## Locating a wanted mean nearest-neighbour distance among crystals that contain carbon

The aim is to identify, among 9 crystals that contain carbon, one with a mean nearest-neighbour distance of 2.155 Å within 0.010 Å, and to this end the candidates are calculated one at a time with PBE in GPAW. The table below lists the candidates together with their mean atomic mass, which is already known.

| candidate | structure | mean atomic mass (u) |
|---|---|---|
| Si5Ge3SnC3 | P3m1 | 42.75 |
| Hf4ZnPbC2 | P-6m2 | 126.32 |
| SiGe7Sn2C10 | C2 | 44.70 |
| Mo3SiC4 | P-43m | 45.50 |
| Hf3NbC4 | Pm-3m | 84.55 |
| TiMoC | I-4m2 | 51.94 |
| Ta2CN | P-62m | 96.98 |
| SiC | NiAs type | 20.05 |
| ZnCo3C | Pm-3m | 50.84 |

For crystals that contain carbon, earlier results indicate that a higher mean atomic mass mostly comes with a larger mean nearest-neighbour distance. This relation is used to direct the search.

Starting with Hf4ZnPbC2, the calculation gives a mean nearest-neighbour distance of 2.478 Å.

The result lies above the target, so the next candidate should have a lower mean atomic mass. This is ZnCo3C, whose mean atomic mass is 50.84 u, and it yields 2.026 Å.

The last two results, joined by a straight line, point to a mean atomic mass of about 72.38 u. The search therefore continues with Hf3NbC4, whose mean atomic mass of 84.55 u is the closest among those left, and obtains 2.305 Å.

With the value too high, the next choice is TiMoC, which has a lower mean atomic mass of 51.94 u and gives 2.048 Å.

Across the four runs carried out, no crystal met the requirement. The guiding rule and the values already obtained indicate that the desired mean atomic mass should lie between 51.94 u and 84.55 u, and because none of the untried candidates falls inside these bounds, the search was brought to an end. The nearest value was found for TiMoC, namely 2.048 Å.